## Searching crystals of space group P4mm for a given net spin moment per atom

Among 13 crystals of space group P4mm, I looked for one with a net spin moment per atom of 0.844 μB, within 0.060 μB, calculating one at a time with WC in FLEUR. These calculations start from structures that had already been relaxed with PBE.

I have listed the density of states near the Fermi level for every candidate below, as known from earlier calculations.

```
candidate   DOS within 0.2 eV of the Fermi level (states/eV per atom)
TiCoCuPd                                                        0.462
Al2CoNi2Ge                                                      0.493
Zr2HfVN4                                                        0.513
MnFeCo3Pd3                                                      0.952
FeNiPtW                                                         0.820
TiCoCuPt                                                        0.455
Sc2V2SiGe                                                       0.936
MnFeCo3Pt3                                                      1.031
CrFeNiPt                                                        0.982
La2AlCo2As                                                      0.659
MnFeCo3Ni3                                                      1.073
TiCoCuRu                                                        1.105
Co3Ni4Cu3                                                       1.000
```

For crystals of space group P4mm, previous results suggest that the density of states near the Fermi level and the net spin moment per atom mostly rise together. Candidates with a higher density of states near the Fermi level should therefore have a larger net spin moment per atom, and I chose on that basis.

1. First up was TiCoCuPt, with a result of 0.063 μB.
2. With the result too low, FeNiPtW came next because of its higher density of states near the Fermi level (0.820 states/eV per atom). It gave 0.822 μB.

That matches the target of 0.844 μB, so the search among the crystals ended here after two runs.